I want to find which of the 11 films with (11-20) faces reaches an ionisation energy of 7.331 eV, within 0.070 eV. To answer this I calculate one candidate at a time with PBE in CP2K. Before these calculations, all structures had been relaxed with LDA. The candidates and their band gaps, taken from earlier calculations, are listed below.

```
candidate           crystal structure                   film  band gap (eV)
ScZnAlO4(11-20)                   R3m                  8.0 Å           3.24
Mg2SeS(11-20)                     R3m                  6.1 Å           2.83
NaCNO(11-20)                      R3m                  3.5 Å           5.03
Al2AsP(11-20)                    P3m1                  7.8 Å           1.79
Cd3Te2Se(11-20)                  P3m1                  4.5 Å           2.21
NaYF4(11-20)                        –  8 Å, Y at the surface           6.21
YAlO3(11-20)                     P3m1                  9.9 Å           2.92
CdHgTeS(11-20)                   P3m1                  4.3 Å           1.94
GaInSb2(11-20)                   P3m1                  4.4 Å           1.28
Al2Ga3As2P3(11-20)                R3m                  5.8 Å           0.31
Li5Br2Cl3(11-20)                 R-3m                  3.6 Å           4.88
```

I picked the candidate using earlier results for films with (11-20) faces, where the ionisation energy is mostly higher when the band gap is larger.

First run: YAlO3(11-20), giving 4.635 eV. Below the target, so next comes NaYF4(11-20), whose band gap is larger at 6.21 eV. It gives 7.349 eV. That matches the target of 7.331 eV, and the search ends after two runs.